Searching crystals of space group R-3m for a given density

Which of 13 crystals of space group R-3m has a density of 2.6 g/cm³? A deviation of up to 0.3 g/cm³ is accepted. The density is computed with PBE in VASP, for one crystal after another. The search uses the known mean atomic mass of each candidate, given below.

```
candidate,mean atomic mass (u)
BeHN2,9.51
Cu,63.55
LiF,12.97
B3C,11.11
InSb2,119.45
VSi,39.51
ZrB,51.02
AsSe2,77.62
V2W,95.24
BaH4,28.27
LaTaTl3,186.60
Cd2Te,117.47
Au2I,173.61
```

The choice of candidates is guided by earlier results for crystals of space group R-3m. In these, the density is mostly higher when the mean atomic mass is higher.

Candidate one is LaTaTl3. It yields 8.7 g/cm³.

The value exceeds the target. A crystal with a lower mean atomic mass is chosen next: Cu, at 63.55 u. It gives 8.8 g/cm³.

The result for Cu does not follow the rule of thumb. It lies further from the target. Other factors besides the mean atomic mass matter. Since the value is too high, the next crystal needs a lower mean atomic mass. BeHN2 has a mean atomic mass of 9.51 u. Its calculated value is 2.6 g/cm³.

This is the crystal the search was looking for. It was found after three runs.